The density across crystals that contain sulfur and the search for a target value

The study searches 13 crystals that contain sulfur for one with a density of 3.6 g/cm³, within 0.2 g/cm³. We compute the density for one candidate after another, using PBE in GPAW. The table lists the mean atomic mass of each candidate, which is already known.

| candidate | mean atomic mass (u) |
|---|---|
| Cd8Te6SeS (Pmm2) | 110.99 |
| Zn3TeSeS (Cm) | 72.46 |
| Cd8Se5S3 (C2/m) | 86.89 |
| Pt2Te2SeS (Pm) | 126.07 |
| Pb2SeS (Cm) | 131.36 |
| KRu2S6 (Fd-3m) | 48.18 |
| In2S3 (Imm2) | 65.16 |
| Zn2Hg2SeS3 (Pm) | 88.39 |
| Y2MgTiS6 (P-6m2) | 44.23 |
| AuSbS2 (R-3m) | 95.71 |
| CdHg3Te2SeS (Cm) | 135.05 |
| ZnS (P3m1) | 48.72 |
| Zn2Cd2HgS5 (Cm) | 71.65 |

Among crystals that contain sulfur, a higher mean atomic mass mostly goes with a higher density, according to earlier results. The search uses this to pick the next candidate.

For Pb2SeS, the first candidate, we obtain a density of 7.4 g/cm³. Since the value lies above the target, we choose a lower mean atomic mass and calculate In2S3 (65.16 u), which gives 3.9 g/cm³. A linear estimate from the last two results suggests a mean atomic mass of about 59.49 u. Among those left, ZnS is closest with 48.72 u. Its result is 4.0 g/cm³. Against expectation from the mean atomic mass, the value for ZnS lies further from the target. We carry on with the search. Since the value lies above the target, we choose a lower mean atomic mass and calculate Y2MgTiS6 (44.23 u), which gives 3.1 g/cm³. Since the value lies below the target, we choose a higher mean atomic mass and calculate KRu2S6 (48.18 u), which gives 3.5 g/cm³. With this result the search finds its crystal and stops after five runs.